Objective: find the biaxial strain in the (0001) plane at which the mean nearest-neighbour distance of GeSiC2 (R3m) reaches 1.7856 Å within 0.0010 Å. Each run is a PBEsol calculation in VASP. Runs are available only at the following settings: 0, +0.8, +1.6 and +2.4 %.

At 0 %, the calculated value is 1.7648 Å. Because stretching a crystal usually moves its atoms apart, and the value obtained so far is too low, the search moves to +1.6 %. This run gives 1.7783 Å. Assuming a linear dependence between the last two runs gives +2.47 %. The closest setting available, +2.4 %, yields 1.7850 Å. This value lies within the tolerance around the target of 1.7856 Å, so the search stops here.